# Progress report: biaxial strain in the (010) plane and the density of ZrWBi2O8 (C2)

The aim of this search is the biaxial strain in the (010) plane that brings the density of ZrWBi2O8 (C2) to 8.312 g/cm³ within 0.020 g/cm³. All runs use MACE-MPA-0 in MACE 0.3.16. My runs are restricted to -2.4, -1.2, 0, +1.2 and +2.4 %.

My first calculation was at -1.2 %. The result is 8.228 g/cm³. The value so far was too low. Since stretching a crystal usually lowers its density, I moved to -2.4 %, on the side this points to, and obtained 8.319 g/cm³. With that, the target of 8.312 g/cm³ is met within the tolerance, after two runs in total. An interpolation between the runs places the setting for exactly 8.312 g/cm³ near -2.31 %.